## Searching crystals of space group P-3m1 for a crystal of given elastic constant C13

Among 9 crystals of space group P-3m1, find one with an elastic constant C13 of 54 GPa (tolerance 2 GPa). Calculations: MACE-MPA-0 in MACE, one candidate per run. Earlier calculations give the mean nearest-neighbour distance of each candidate:

| candidate | mean nearest-neighbour distance (Å) |
|---|---|
| AlAuSe2 | 2.68 |
| SrNbAl2O6 | 1.92 |
| GeSn2S3 | 2.84 |
| Mn3Ga2Co6Sn | 2.47 |
| ScAl3O6 | 1.91 |
| SnSiO4 | 1.74 |
| ZnCu2SiO4 | 1.87 |
| Ni6Cu2AuSn3 | 2.57 |
| BaSr2Sn3O9 | 2.22 |

Going by past results for crystals of space group P-3m1, those with a larger mean nearest-neighbour distance mostly show a lower elastic constant C13, and the candidate is chosen accordingly. The first candidate is SnSiO4, with an elastic constant C13 of 70 GPa. Too high. A larger mean nearest-neighbour distance should help, so SrNbAl2O6 (1.92 Å) comes next and yields 130 GPa. SrNbAl2O6 breaks the rule of thumb and moves away from the target. The mean nearest-neighbour distance isn't everything. Since the value is too high, the next candidate is GeSn2S3, whose mean nearest-neighbour distance is larger (2.84 Å). Result: 54 GPa. It matches 54 GPa, which ends the search after three runs.